Can one of 15 crystals of space group C2/c reach a formation energy of -1.1362 eV/atom? A match within 0.1000 eV/atom counts. We test candidates one after another with MACE-MPA-0, run in MACE 0.3.16. The mean nearest-neighbour distance of every candidate is already known from earlier calculations. Here they are.

```
candidate	mean nearest-neighbour distance (Å)
SiGe2SnO8	1.86
NaAlSi2O6	1.73
Na2LiAgO2	2.13
CsGaS2	2.67
LaNbO4	2.00
RbBiO2	2.31
Ta3NbC4	2.23
Ti2CrN3	2.06
Al2Ni	2.59
GeSn3	2.90
GeO2	1.75
Cu2GeO2	1.92
MgSiO3	1.71
ZrSi2O6	1.68
Al2Si2O7	1.66
```

Earlier results give a useful hint, at least for crystals of space group C2/c. The mean nearest-neighbour distances and formation energies mostly move together. So a candidate with a larger mean nearest-neighbour distance likely has a higher formation energy. For GeO2, the first candidate, the formation energy is -1.7695 eV/atom. That falls short. Next is LaNbO4, whose mean nearest-neighbour distance is larger at 2.00 Å. The calculation yields -3.2842 eV/atom. Against expectation, LaNbO4 moved the value away from the target. The mean nearest-neighbour distance is only part of the story. We keep looking. To bring the value up, we need a larger mean nearest-neighbour distance. CsGaS2 has 2.67 Å and gives -1.0765 eV/atom. This crystal is the one that was sought, and the search stops.